## Determination of the biaxial strain in the (001) plane yielding a specified volume per atom for NbTeF2 (P4/mmm)

The question is at which biaxial strain in the (001) plane the volume per atom of NbTeF2 (P4/mmm) comes to 22.9 Å³, within 0.1 Å³. It was answered by calculations with PBEsol using GPAW. No settings other than 0, +1.2, +2.4 and +3.6 % can be used in the calculations.

The calculation at 0 %, the first of the series, gave 21.9 Å³.

Because stretching a crystal usually gives it more volume, a value that is too low indicates on which side the next setting should lie. Accordingly, +2.4 % was tried, with a result of 22.8 Å³. This lies within the tolerance, and the search was ended after two runs.